## Which biaxial strain in the (11-20) plane brings the density of HfMoN2 (P-3m1) to a set value

Using PBE in VASP, we calculate the density of HfMoN2 (P-3m1) at several values of the biaxial strain in the (11-20) plane until it reaches 11.409 g/cm³, within 0.020 g/cm³. Calculations are available only at -1.6, -0.8, 0, +0.8 and +1.6 %, so the answer has to be chosen from among these settings.

Starting at -0.8 %, the result is 11.529 g/cm³.

The result up to now is too high. It is known that stretching a crystal usually lowers its density, so the setting should be changed in that sense, and we therefore try 0 %, obtaining 11.411 g/cm³. The result agrees with 11.409 g/cm³ to within the tolerance, and no further runs are needed.